# A target density of states near the Fermi level among crystals of space group Pm that contain germanium

Question: which of 13 crystals of space group Pm that contain germanium has a density of states near the Fermi level of 0.294 states/eV per atom, within 0.010 states/eV per atom? The density of states near the Fermi level is calculated with revPBE in SIESTA 5.4.2, one candidate at a time.

The mean atomic mass of each candidate is already known:

| candidate | mean atomic mass (u) |
|---|---|
| ZrV3Si2Ge2 | 56 |
| Pt2Ir2Si3Ge | 116 |
| Pd4Si3Ge | 73 |
| Co3PdSi3Ge | 55 |
| Co2Pt2Si3Ge | 83 |
| PdPt3Si3Ge | 106 |
| Co3NiSi3Ge | 49 |
| Pt4Si3Ge | 117 |
| Ir4Si3Ge | 116 |
| ZrHf3Si2Ge2 | 104 |
| PdIr3Si3Ge | 105 |
| Ni2Pt2Si3Ge | 83 |
| Co3PdSi2Ge2 | 61 |

For crystals of space group Pm that contain germanium, earlier results suggest that the density of states near the Fermi level is mostly lower where the mean atomic mass is higher, so the choice follows the mean atomic mass. First candidate: ZrV3Si2Ge2, with a density of states near the Fermi level of 0.921 states/eV per atom. The result is too high. Next comes Pt4Si3Ge, whose mean atomic mass is higher (117 u). It gives 0.250 states/eV per atom. To go up, the next choice is Pt2Ir2Si3Ge, whose mean atomic mass of 116 u is lower. It gives 0.149 states/eV per atom. Pt2Ir2Si3Ge breaks the rule of thumb and moves away from the target. Since mean atomic mass is not all that counts, the search goes on. Since the result falls short of the target, the next candidate is chosen with a lower mean atomic mass. This is ZrHf3Si2Ge2, with a mean atomic mass of 104 u, and its calculation yields 0.295 states/eV per atom. The result meets the target of 0.294 states/eV per atom, which ends the search with this crystal.